Search over biaxial strain in the (001) plane for a wanted density of Y6ScInN8 (P2/m)

Which biaxial strain in the (001) plane gives Y6ScInN8 (P2/m) a density of 5.96 g/cm³ within 0.01 g/cm³? Runs with PBE in Quantum ESPRESSO answer this. Only the settings -0.5, 0, +0.5 and +1 % are available for runs.

Starting at 0 %, the result is 5.92 g/cm³. The result is too low, and stretching a crystal usually lowers its density. The search therefore continues with −0.5 %, giving 5.96 g/cm³. That matches 5.96 g/cm³ within tolerance, and the search stops here, after two runs.